## Shear strain between [100] and [010] as a control on the mean nearest-neighbour distance of LiMg2Sn (Cm)

Calculations with LDA in GPAW are used to determine the shear strain between [100] and [010] at which LiMg2Sn (Cm) has a mean nearest-neighbour distance of 2.951 Å, to within 0.002 Å. No settings other than 0, +1.5, +3 and +4.5 % were considered in the runs.

The first run, at 0 %, gives 2.965 Å.

A value that is too high at the very end of the range leaves only one direction open. The search accordingly moves to +1.5 %, where the result is 2.952 Å.

With the result now inside the tolerance, the search ends. It required two runs in all.